**Finding the biaxial strain in the (001) plane that gives HgH4C3NCl2 (P-1) a chosen band gap**

The aim is to find the biaxial strain in the (001) plane at which HgH4C3NCl2 (P-1) has a band gap of 2.773 eV, to within 0.006 eV. Each trial setting is calculated with LDA using CP2K. The structures were not relaxed with the method used for these calculations. They come from an earlier relaxation with HSE06+D3. Runs are available at 0, +1, +2 and +3 % and at no other settings.

A first calculation at +1 % returns 2.738 eV. That is below the target. To learn which way to go we need a second point, and at +3 % the result is 2.814 eV. The linear estimate from the last two runs is about +1.9 %. The nearest setting we can use is +2 %, and it gives 2.776 eV. This is within the tolerance, so the search is complete.